A wanted mean nearest-neighbour distance for CoAgO2 (R-3m) by adjusting the strain along [0001] under uniaxial stress

At which strain along [0001] under uniaxial stress does the mean nearest-neighbour distance of CoAgO2 (R-3m) reach 1.958 Å, within 0.001 Å? Runs with PBEsol in the unnamed plane-wave code answer this. Only the settings -0.75, 0, +0.75 and +1.5 % are available for calculation, and no values in between can be run.

A first run at 0 % yields 1.950 Å. It is known that stretching a crystal usually moves its atoms apart. Because the current value is too low, the next run used +0.75 % and obtained 1.954 Å. Drawing a straight line through the last two results puts the target near +1.50 %. The run at +1.5 %, the nearest setting, gives 1.958 Å. That result is within the tolerance, and the search stops after three runs.